# Which of the crystals with the spinel structure has the wanted minimum direct gap

This entry searches 11 crystals with the spinel structure for one with a minimum direct gap of 1.3 eV, allowing 0.1 eV. I calculate candidates in turn with PBE, using Quantum ESPRESSO 7.5. Earlier calculations already give the mean nearest-neighbour distance for every candidate. These values are collected in the following table.

```
candidate  mean nearest-neighbour distance (Å)
Na2MoO4                                 1.9708
MnIn2O4                                 2.1266
Mg2TiO4                                 1.9246
K2WO4                                   2.0730
Sc2ZnO4                                 2.0685
ZnAl2O4                                 1.9409
MgGa2O4                                 1.9990
MgAl2Se4                                2.5744
In2CdS4                                 2.5922
Al2CdSe4                                2.6036
Al2CdS4                                 2.4596
```

Earlier results for crystals with the spinel structure show that those with a larger mean nearest-neighbour distance mostly have a smaller minimum direct gap. This guides the choice of the next candidate. Sc2ZnO4 is calculated first and gives 3.0 eV. Above target. The next choice is MgAl2Se4, with a larger mean nearest-neighbour distance of 2.5744 Å, giving 1.8 eV. Since the value is too high, a larger mean nearest-neighbour distance is needed. Al2CdSe4 has 2.6036 Å and gives 1.3 eV. The search is complete after three runs, since this crystal is the one that was looked for.